The goal is to find the biaxial strain in the (0001) plane that brings the density of Si4GeSn2C5 (P3m1) to 4.868 g/cm³, with a tolerance of 0.010 g/cm³. Each run is a rev-vdW-DF2 calculation in VASP 6.6.1. Keep in mind that runs exist for -3, -2, -1 and 0 % only.

The calculation at -3 % comes out at 5.050 g/cm³. At this point the result is too high, and stretching a crystal usually lowers its density. The search therefore continues with -1 %, which yields 4.862 g/cm³. The result is within the tolerance, and the search is finished after two runs.